## Matching a required ionisation energy within films with (100) faces

This entry records a search among 13 films with (100) faces for one with an ionisation energy of 4.96 eV, within 0.10 eV. Candidates are calculated one after another with PBEsol, using GPAW. Each candidate's band gap is already known from earlier work and is given in the table below.

| candidate | crystal structure | film | band gap (eV) |
|---|---|---|---|
| Y2TeO2(100) | I4/mmm | 7.8 Å | 0.886 |
| Zr4As4C(100) | I4/mmm | 9.3 Å | 0.281 |
| SrBrF(100) | P4/nmm | 10.4 Å | 4.261 |
| Zn2HgTe2Se(100) | Imm2 | 8.6 Å | 1.163 |
| GeO2(100) | Pbcn | 6.5 Å | 1.956 |
| Al4GaAs5(100) | Imm2 | 6.0 Å | 0.215 |
| Si2Ge2SnC(100) | Imm2 | 3.6 Å | 0.760 |
| AlGa3O6(100) | – | 12 Å, Al at the surface | 2.475 |
| Al2GaAs3(100) | I-4m2 | 10.1 Å | 0.681 |
| CdSO4(100) | Pmn2_1 | 6.5 Å | 3.040 |
| SrHBr(100) | P4/nmm | 8.4 Å | 3.704 |
| SiGe(100) | I-4m2 | 3.9 Å, H-capped | 1.919 |
| HfTiO4(100) | Pmma | 7.8 Å | 2.416 |

Earlier results for films with (100) faces show that those with a larger band gap mostly have a higher ionisation energy, which guides the choice of candidate. Starting with Si2Ge2SnC(100), the result is 4.77 eV. The result falls short of the target, so a crystal with a larger band gap is needed. Y2TeO2(100), with 0.886 eV, gives 2.93 eV. The result for Y2TeO2(100) moved away from the target, against the rule of thumb, so the band gap is not all that counts. As the result is too low, the search moves to a larger band gap, choosing AlGa3O6(100) (2.475 eV). This gives 6.93 eV. A straight line through the last two results puts the target at a band gap of about 1.692 eV. Of the candidates left, SiGe(100) comes nearest (1.919 eV), and it gives 4.94 eV. That matches the target of 4.96 eV, and the search stops after four runs.